Calculations with PBE in VASP, carried out for one candidate at a time, are used to find which of 14 crystals that contain scandium has a band gap of 3.406 eV within 0.100 eV.

Each candidate's formation energy has been determined in earlier calculations. The values are as follows.

| candidate | structure | formation energy (eV/atom) |
|---|---|---|
| ScAl3O6 | Cm | −3.04 |
| ScGaO3 | Cm | −2.61 |
| Sc3AlIn2N6 | P3m1 | −0.97 |
| Sc4Al2GaN7 | I4mm | −1.35 |
| GdScO3 | P3m1 | −3.40 |
| YSc3GaN5 | R3m | −1.44 |
| Y2Sc3Al2N7 | Imm2 | −1.50 |
| ScCuSeO | Pmm2 | −1.57 |
| ScAlIn2O4 | P-3m1 | −2.25 |
| ScZn2CuSe4 | I-42m | −0.83 |
| ScAuTe2 | P4/mmm | −0.44 |
| Sr2ScBiO6 | P4/mmm | −2.34 |
| YSc2Al2As5 | R3m | −0.86 |
| La2LuScO6 | Cm | −3.48 |

Among crystals that contain scandium, a higher formation energy has in earlier results mostly gone together with a smaller band gap, and the selection follows this relation.

For the first candidate, Sr2ScBiO6, the calculation gives 0.000 eV.

A result below the target calls for a crystal with a lower formation energy. The next candidate, La2LuScO6 (−3.48 eV/atom), gives 3.359 eV.

This crystal is therefore the one sought, and the search ends.